Finding the biaxial strain in the (100) plane that gives TiPbN2 (P4/nmm) a chosen density

Here the task is to find the biaxial strain in the (100) plane that brings the density of TiPbN2 (P4/nmm) to 8.57 g/cm³, with a tolerance of 0.02 g/cm³. The runs are done with PBEsol in Quantum ESPRESSO 7.5. The runs I have available cover -3.6, -2.4, -1.2 and 0 % and nothing in between.

Starting at 0 %, I find 8.35 g/cm³. The current result is too low. I use the fact that stretching a crystal usually lowers its density, so -1.2 % is the natural next step. It gives 8.45 g/cm³. The linear estimate from the last two runs is about -2.6 %. The nearest setting I can use is -2.4 %, and there I obtain 8.57 g/cm³. This is close enough to the target of 8.57 g/cm³, and the search ends after three runs.